Locating a target density for CuAg5Sn6 (P-3m1) by scanning the biaxial strain in the (0001) plane

For CuAg5Sn6 (P-3m1), the biaxial strain in the (0001) plane giving a density of 8.805 g/cm³ within 0.008 g/cm³ is sought through LDA calculations in VASP 6.6.1. Runs are available at -1.5, -1, -0.5 and 0 % and at no intermediate values.

The first run, at 0 %, gives 8.642 g/cm³.

Because stretching a crystal usually lowers its density, a result that is too low points to −0.5 % as the next setting. This run gives 8.697 g/cm³.

The linear estimate from the last two runs is about −1.48 %. At −1.5 %, nearest to it, the result is 8.802 g/cm³.

This lies within the tolerance of the target, so the search ends after three runs.